Which of 10 crystals that contain bromine has a density of 3.2 g/cm³, within 0.1 g/cm³? We calculate the density one candidate at a time with PET-OMAD-S in UPET. For guidance, the mean atomic mass of each candidate is listed:

| candidate | structure | mean atomic mass (u) |
|---|---|---|
| KAg3Br4 | Pm-3m | 85 |
| Ag2SeBr6 | Fm-3m | 86 |
| Li3AgBr4 | Pm-3m | 56 |
| K2Ge2Br3Cl3 | P-4m2 | 57 |
| K5Br2Cl3 | R-3m | 46 |
| KNaBr2 | P4/mmm | 55 |
| Zn2Hg2Sb2BrCl | P3m1 | 111 |
| Ca4SiBr4 | P-43m | 56 |
| Cs2InAgBr3Cl3 | Fmm2 | 83 |
| CaBr2 | fluorite | 67 |

Earlier results for crystals that contain bromine show that a higher mean atomic mass mostly goes with a higher density, which guides the choice.

KAg3Br4 is tried first, with a density of 5.6 g/cm³.

To lower the result, the next candidate has a lower mean atomic mass: K5Br2Cl3 at 46 u, yielding 2.4 g/cm³.

This is too low, so a crystal with a higher mean atomic mass follows: K2Ge2Br3Cl3 (57 u), giving 3.2 g/cm³.

K2Ge2Br3Cl3 meets the target with 3.2 g/cm³, after three runs.